This search concerns TiSe (NiAs type). We want the biaxial strain in the (0001) plane at which its mean nearest-neighbour distance is 2.579 Å, within 0.002 Å. All runs use rev-vdW-DF2 in VASP. Only the settings -2.4, -1.2, 0, +1.2 and +2.4 % can be used for the runs.

Run 1 is at +2.4 %. We get 2.613 Å. So far the result is too high. We use a known fact here: stretching a crystal usually moves its atoms apart. This points to +1.2 %, which gives 2.604 Å.

A straight line through the last two runs reaches the target at about -2.1 %. The nearest available setting is -2.4 %. It gives 2.580 Å. This is close enough to 2.579 Å. We stop after three runs.